The task is to pick out, from 12 crystals that contain sulfur, one that has a minimum direct gap of 2.239 eV within 0.100 eV. We calculate the minimum direct gap for a single candidate at a time with mBJ, run in VASP 6.6.1. The geometry of each crystal was taken from a previous relaxation, which used LDA as its method.

For each candidate the mean atomic mass is known in advance, as the following table shows.

<table>
<tr><th>candidate</th><th>structure</th><th>mean atomic mass (u)</th></tr>
<tr><td>MgZn4S5</td><td>R3m</td><td>44.61</td></tr>
<tr><td>LiAlS2</td><td>R-3m</td><td>24.51</td></tr>
<tr><td>Zn5Se2S3</td><td>R3m</td><td>58.10</td></tr>
<tr><td>MgZn2S3</td><td>Imm2</td><td>41.87</td></tr>
<tr><td>ZnCd3S4</td><td>P3m1</td><td>66.36</td></tr>
<tr><td>Cd8Se3S5</td><td>Pm</td><td>81.03</td></tr>
<tr><td>SiGeSe2S2</td><td>C2</td><td>53.80</td></tr>
<tr><td>Cd2Sn2Se3S</td><td>R3m</td><td>91.40</td></tr>
<tr><td>ZrHf2TiS8</td><td>P-42m</td><td>62.71</td></tr>
<tr><td>CdZnS2</td><td>P-4m2</td><td>60.48</td></tr>
<tr><td>Cd4Se3S</td><td>Cm</td><td>89.83</td></tr>
<tr><td>SnPbTeS</td><td>R3m</td><td>121.39</td></tr>
</table>

A helpful pattern comes from earlier results for crystals that contain sulfur: when the mean atomic mass is higher, the minimum direct gap is mostly smaller. We use this to decide where to look.

Our first choice is Cd2Sn2Se3S. Its minimum direct gap turns out to be 0.940 eV. To bring the value up toward the target, we pick a crystal with a lower mean atomic mass, namely CdZnS2 with 60.48 u. It yields 3.128 eV. Estimate by straight line: mean atomic mass ≈ 73.04 u. Next ZnCd3S4 (66.36 u): 2.889 eV. From a linear estimate based on the last two results, the target lies at a mean atomic mass of about 82.35 u. Among those left, Cd8Se3S5 is nearest (81.03 u) and gives 2.335 eV. This crystal therefore meets the target of 2.239 eV within the tolerance, and the search stops after four runs.